At which pressure does the minimum direct gap of BaSe (rock salt) reach 2.027 eV, within 0.010 eV? Calculations with revPBE in PySCF can answer this. The atom positions and cell shapes come from an earlier relaxation with PBEsol. Runs were possible at a fixed set of settings only. These were 0, 1, 2 and 4 GPa.

We start at 2 GPa. The result is 2.149 eV.

The result is above the target. We need a second point to learn the direction. At 4 GPa, we get 2.027 eV.

The target is reached, and the search ends after two runs.